# Finding a crystal with a set Fermi velocity among crystals of space group Amm2

This search covers 9 crystals of space group Amm2 and looks for a Fermi velocity of 2.8 ×10⁵ m/s within 0.1 ×10⁵ m/s, using PBEsol as implemented in SIESTA 5.4.2 for one candidate after another. Keep in mind that the geometries were taken from an r2SCAN relaxation done beforehand. Each candidate's mean atomic mass is known in advance and given below.

```
candidate  mean atomic mass (u)
ZrNbZn2                    78.7
ZrNbCu2                    77.8
YNiC2                      42.9
VCrB2                      31.1
VWB2                       64.1
ZrNbAg2                   100.0
VMoB2                      42.1
ZrNbAu2                   144.5
TiVB2                      30.1
```

For crystals of space group Amm2, earlier results show a Fermi velocity that is mostly lower where the mean atomic mass is higher. We let this guide which candidate to try.

Our first calculation is for VMoB2: 4.5 ×10⁵ m/s. The result is above the target. We move to a higher mean atomic mass and pick ZrNbAg2 (100.0 u), which gives 3.1 ×10⁵ m/s. That is too high, so next we take a crystal with a higher mean atomic mass: ZrNbAu2, whose mean atomic mass is 144.5 u. It gives 2.8 ×10⁵ m/s. That meets the target of 2.8 ×10⁵ m/s within the tolerance, and the search stops here.